Strain along [100] under uniaxial stress needed for a target volume per atom of ZrCl4 (P2/c)

The question is at which strain along [100] under uniaxial stress the volume per atom of ZrCl4 (P2/c) comes to 27.356 Å³, within 0.020 Å³. The runs use PBE+D3(BJ) in VASP 6.6.1. The available settings are -2.4, -1.2, 0, +1.2 and +2.4 %. No other setting can be run.

First run at 0 %. Result: 27.555 Å³. The value so far is too high. Since stretching a crystal usually gives it more volume, the next setting is -1.2 %. It gives 27.413 Å³. Right direction, too short a step. Next run further on, at -2.4 %: 27.348 Å³. This is within the tolerance. The search ends.